The aim is to find, among 10 films that contain titanium, one with a work function of 4.46 eV, within 0.04 eV. Candidates are calculated one after another with PBEsol in Quantum ESPRESSO.

For each candidate, the mean nearest-neighbour distance is already known from previous calculations. The table lists these values.

| candidate | crystal structure | film | mean nearest-neighbour distance (Å) |
|---|---|---|---|
| TiNbCu2(110) | P4mm | 6.6 Å | 2.527 |
| Zr2TiN3(10-10) | P-3m1 | 8.2 Å | 2.082 |
| HfTiCN(11-20) | R3m | 6.3 Å | 2.029 |
| TiMoN2(10-10) | P-3m1 | 7.4 Å | 2.067 |
| Zr2Ti2NbN5(100) | C2/m | 13.4 Å | 2.078 |
| TiNiGe(001) | Pnma | 10.6 Å | 2.425 |
| HfTiSi4(010) | Amm2 | 5.4 Å | 2.505 |
| ZrTi2CN2(11-20) | P3m1 | 7.7 Å | 2.055 |
| HfTiN(100) | Pmn2_1 | 4.7 Å | 2.011 |
| Hf2TiMoC4(010) | C2/m | 7.9 Å | 2.096 |

Previous results for films that contain titanium suggest a link: a larger mean nearest-neighbour distance mostly comes with a larger work function. The choice of candidates follows this.

The first candidate is Zr2Ti2NbN5(100). Its work function comes out as 3.74 eV.

Too low. The search moves to a larger mean nearest-neighbour distance and takes TiNiGe(001) (2.425 Å). Its result is 3.99 eV.

That is too low, so the next candidate has a larger mean nearest-neighbour distance: TiNbCu2(110), with 2.527 Å. It gives 4.47 eV.

With 4.47 eV, TiNbCu2(110) meets the target. In total, three runs were made.